## The ionisation energy of films with (10-10) faces that contain oxygen and a search for a target value

The question here is which of 10 films with (10-10) faces that contain oxygen has an ionisation energy of 5.734 eV, within 0.100 eV. The ionisation energy is calculated one candidate at a time with r2SCAN in the unnamed code. From previous calculations, the band gap is known for all of the candidates. These values are collected in the table.

| candidate | crystal structure | film | band gap (eV) |
|---|---|---|---|
| AlCuO2(10-10) | P6_3/mmc | 4.9 Å | 1.74 |
| CdO(10-10) | wurtzite | 9.4 Å | 0.62 |
| ZrGe2O6(10-10) | P-31m | 12.7 Å | 3.40 |
| MgZn2Cd3O6(10-10) | P31m | 5.1 Å | 1.73 |
| Mg3Zn2CdO6(10-10) | P31m | 5.0 Å | 2.55 |
| MgZnO2(10-10) | R-3m | 4.3 Å | 1.23 |
| MgZn3Cd2O6(10-10) | P31m | 5.1 Å | 1.79 |
| ZnO(10-10) | wurtzite | 11.4 Å | 1.29 |
| HfSiO4(10-10) | P6_3mc | 5.1 Å | 5.23 |
| AlAgO2(10-10) | P6_3/mmc | 12.5 Å | 1.50 |

For films with (10-10) faces that contain oxygen, previous calculations suggest that a larger band gap usually goes together with a higher ionisation energy. The search made use of this trend.

For the first candidate, Mg3Zn2CdO6(10-10), the calculated ionisation energy is 6.103 eV. The value is too high. The next choice is therefore MgZn3Cd2O6(10-10), which has a smaller band gap of 1.79 eV, and its result is 5.823 eV. The result is within the tolerance, which means this crystal is the answer, found after two runs.